Choosing the biaxial strain in the (001) plane for a target density in CsO (Immm)

The task is to find the biaxial strain in the (001) plane at which the density of CsO (Immm) reaches 4.782 g/cm³, within 0.010 g/cm³. We answer this with PBEsol calculations in VASP. Runs can only be done at the following settings: -1.2, 0, +1.2 and +2.4 %.

The first setting is 0 %, which gives 4.870 g/cm³. The result so far is too high. Since stretching a crystal usually lowers its density, the next run uses +1.2 %, which gives 4.784 g/cm³. This value is close enough to the target, and we stop after two runs.